### Screening crystals of four elements by volume per atom

We searched 12 crystals of four elements for one with a volume per atom of 16.78 Å³, within 1.00 Å³, computing the volume per atom of each candidate in turn with r2SCAN in GPAW.

The mean atomic mass, already known for every candidate, is listed below.

\begin{tabular}{lrr}
\hline
candidate & structure & mean atomic mass (u) \\
\hline
CsPbI2Br & Pmmm & 134.76 \\
TaAlNiAg & F-43m & 93.62 \\
ZrHfTi2Si4 & Pmm2 & 59.72 \\
ZrHf3Nb2N6 & P3m1 & 74.71 \\
ZrTiSiGe & Pmmm & 59.95 \\
KHf2AlO6 & P4/mmm & 51.91 \\
HfWMoC2 & R3m & 96.46 \\
GeSn2Te2Se & P3m1 & 107.37 \\
GaInBiAs & P-4m2 & 117.11 \\
AlInSbAs & Pmm2 & 84.62 \\
TiNbMoN3 & Amm2 & 46.46 \\
HfSi2GeTe8 & P3m1 & 110.67 \\
\hline
\end{tabular}

For crystals of four elements, earlier results show a larger volume per atom mostly where the mean atomic mass is higher, so this trend guides the search.

For AlInSbAs, the first candidate, the volume per atom is 28.60 Å³.

The result exceeds the target, so the next choice was ZrTiSiGe, with its lower mean atomic mass of 59.95 u. It gives 17.08 Å³.

This lies within the tolerance around the target of 16.78 Å³, so this crystal is the one sought, found after two runs.